**Which of the crystals of space group Pmc2_1 has the minimum direct gap we want**

The task is to find, among 8 crystals of space group Pmc2_1, a crystal with a minimum direct gap of 1.95 eV, to within 0.10 eV, calculating one candidate at a time with G0W0@PBE in VASP 6.6.1. All crystal structures had been relaxed with PBEsol before these calculations were run.

Here is the mean atomic mass for each candidate, known before we start:

| candidate | mean atomic mass (u) |
|---|---|
| GaAlAs2 | 62 |
| GePbSeS | 98 |
| GaAlP2 | 40 |
| GaAlN2 | 31 |
| AlBN2 | 16 |
| Ga2PN | 46 |
| Al2PN | 25 |
| YGaN2 | 47 |

Earlier results for crystals of space group Pmc2_1 show that a higher mean atomic mass mostly goes with a smaller minimum direct gap, and we use that to pick the next candidate.

First up is GaAlAs2, which gives 1.82 eV. The value is too low. The next choice is therefore YGaN2, which has a lower mean atomic mass of 47 u, and its result is 1.91 eV. This is the one we wanted, and the search ends after two runs.